## Picking one crystal from crystals of space group Pmmm by its Fermi velocity

Goal: find which of 9 crystals of space group Pmmm has a Fermi velocity of 3.296 ×10⁵ m/s, within 0.060 ×10⁵ m/s. The Fermi velocity is calculated for one candidate at a time with TPSS in VASP.

The candidates, with volume per atom as known from earlier calculations:

```
candidate  volume per atom (Å³)
MnNiPdPt                   13.6
TiNbAl2                    16.3
TiAl2Mo                    15.4
NbCoNiIr                   13.1
CoNiIrW                    12.6
TiCoNiIr                   12.5
TiAl2W                     15.5
CoNiIrMo                   12.6
TaCoNiIr                   13.0
```

Guide for the choice: in earlier results for crystals of space group Pmmm, volume per atom and Fermi velocity mostly rise together, a larger volume per atom with a higher Fermi velocity. First candidate: TiAl2Mo, with a Fermi velocity of 4.056 ×10⁵ m/s. The value lies above the target. A smaller volume per atom is called for, and MnNiPdPt, at 13.6 Å³, gives 3.564 ×10⁵ m/s. Since the value is too high, TaCoNiIr is tried next for its smaller volume per atom of 13.0 Å³. It gives 3.237 ×10⁵ m/s. The search ends here, with this crystal as the answer.